The share of Pd replaced by Au is sought at which the longitudinal speed of sound of Pd (fcc) comes to 4.0 km/s, within 0.1 km/s. The longitudinal speed of sound is calculated with PBEsol in Quantum ESPRESSO. Only the settings 0, 50, 75 and 100 % are available for calculation.

The first run is at 75 % and gives 3.5 km/s. The value is too low. One run does not give the direction, so a second run follows at 50 %: 4.0 km/s. That meets the target of 4.0 km/s within the tolerance, so no further run is needed.